Finding the right Fermi velocity among crystals of space group Amm2

The aim here is to find, among 8 crystals of space group Amm2, one with a Fermi velocity of 4.9 ×10⁵ m/s to within 0.1 ×10⁵ m/s. Each candidate is calculated in turn using PBE in GPAW.

The mean nearest-neighbour distance of every candidate is already known from earlier calculations. The table below collects these values.

| candidate | mean nearest-neighbour distance (Å) |
|---|---|
| LuFeC2 | 1.8201 |
| LuCoC2 | 1.8160 |
| YVCoAg | 2.4846 |
| Ca2CdPd | 2.9993 |
| Ca2GeSn | 2.9753 |
| YVCoAu | 2.4930 |
| Cd2TeSe | 2.7601 |
| YVCoCu | 2.4134 |

The choice is guided by earlier results for crystals of space group Amm2: those whose mean nearest-neighbour distance is larger mostly have a Fermi velocity that is higher.

The first candidate is Ca2GeSn, with a Fermi velocity of 4.2 ×10⁵ m/s. Since the result is below the target, the next candidate should have a larger mean nearest-neighbour distance. We pick Ca2CdPd (2.9993 Å), which gives 4.9 ×10⁵ m/s. This is the crystal we were looking for, so the search stops here.